## Control of the volume per atom of ZnS (wurtzite) by biaxial strain in the (0001) plane

This search seeks the biaxial strain in the (0001) plane at which the volume per atom of ZnS (wurtzite) equals 20.19 Å³ within 0.05 Å³, computed with PBE in SIESTA 5.4.2. The accessible settings are restricted to -2, -1, 0, +1 and +2 %.

Starting at 0 % gives 20.07 Å³. The value is too low. Since stretching a crystal usually gives it more volume, the next setting is +1 %, which gives 20.34 Å³. Settings 0 % and +1 % are neighbours whose results enclose the target of 20.19 Å³. Neither is within tolerance, so no setting qualifies. The closest result, 20.07 Å³, comes from 0 %. A linear estimate places the target at about +0.4 %.